The aim is to identify one of 10 crystals of space group R-3m that contain oxygen with a density of 6.883 g/cm³, accurate to 0.100 g/cm³, and optB88-vdW calculations in CP2K are carried out candidate by candidate.

Listed below is the known mean atomic mass of each candidate crystal.

```
candidate,mean atomic mass (u)
HfTiO4,48.4
InAgO2,63.7
GaAgO2,52.4
RbScO2,40.6
AgBiO2,87.2
YCuO2,46.1
ScAgO2,46.2
CuScO2,35.1
RbYO2,51.6
RbLaO2,64.1
```

Earlier results for crystals of space group R-3m that contain oxygen show that those with a higher mean atomic mass mostly have a higher density, and this trend guided the choice of candidates.

1. Calculated first, RbYO2 has a density of 4.991 g/cm³.
2. Too low a result leads next to InAgO2, whose mean atomic mass of 63.7 u is higher, and the calculation gives 6.845 g/cm³.

As this result meets the target within the tolerance, this crystal is the one being looked for, and the search was complete after two runs.